We search for the biaxial strain in the (0001) plane that brings the c-axis phonon-limited resistivity at 300 K of Ru (hcp) to 6.5 μΩ cm within 0.1 μΩ cm, using r2SCAN in the unnamed plane-wave code. The setup permits calculations at 0, +1, +2 and +3 % and at no other settings.

The first run, at 0 %, gives 5.5 μΩ cm. The first run takes the outermost setting and undershoots the target. With settings available on one side only, +2 % comes next and produces 6.1 μΩ cm. The linear estimate from the last two runs puts the target near +3.3 %. We run the closest setting, +3 %, and get 6.5 μΩ cm. The result lies within the tolerance, which ends the search after three runs.